### A crystal with the target substitution energy among germanium-doped crystals that contain carbon

Among 13 germanium-doped crystals that contain carbon, I searched for one with a substitution energy of 0.8 eV, to within 0.2 eV, calculating candidates one by one with PET-MAD-S 1.6 in UPET. Earlier calculations give the following change in volume per atom for the candidates:

```
candidate  crystal structure                                                                 defect  change in volume (%)
VGaC2                   P3m1                                             Ge-doped, cell of 32 atoms                 -0.35
Nb2Si3C5                P3m1                                             Ge-doped, cell of 40 atoms                  2.83
V2GaC               P6_3/mmc                                             Ge-doped, cell of 32 atoms                  0.02
Ti5Al2C3                R-3m                                             Ge-doped, cell of 40 atoms                 -0.45
Hf4CN3                 Pm-3m                                             Ge-doped, cell of 32 atoms                  4.06
Ti8C5                   R-3m                                             Ge-doped, cell of 26 atoms                  4.20
TaMoCN                   R3m                                             Ge-doped, cell of 28 atoms                  4.66
SiPbC2                  P3m1                                             Ge-doped, cell of 48 atoms                  0.53
YC2                   I4/mmm                                             Ge-doped, cell of 24 atoms                  3.23
Ti2CN                 P4/mmm                                             Ge-doped, cell of 32 atoms                  3.77
HfC                rock salt                                             Ge-doped, cell of 32 atoms                  3.38
Al4C3                   C2/m  Ge-doped, +1.2% biaxial strain in the (11-20) plane, cell of 28 atoms                 -0.08
Si4SnC5                  R3m                                             Ge-doped, cell of 40 atoms                  0.69
```

Earlier results for germanium-doped crystals that contain carbon show that those with a larger change in volume per atom mostly have a higher substitution energy. I use this to guide the choice. The first run, on Ge-doped Si4SnC5, gives 1.3 eV. That is too high, so I take a crystal with a smaller change in volume per atom: Ge-doped V2GaC, with 0.02 %. It gives 0.2 eV. Drawing a straight line through the two most recent results, the target corresponds to a change in volume per atom of roughly 0.39 %. Of the candidates left, Ge-doped SiPbC2 (0.53 %) is nearest, and its result is 0.8 eV. That matches the target of 0.8 eV, so the search ends here after three runs.